## Finding the pressure that gives CoCuAu2 (C2/m) a target volume per atom

At what pressure does CoCuAu2 (C2/m) reach a volume per atom of 14.1 Å³, within 0.1 Å³? I worked it out with EAM calculations in LAMMPS. Runs are only possible at 0, 3, 6 and 12 GPa, so I'll stick to those.

My first run was at 0 GPa, which gives 14.4 Å³. At this point the value is too high. Since pressure lowers the volume per atom, I moved to 3 GPa, which gave 14.1 Å³. Since this is within the tolerance, I ended the search here.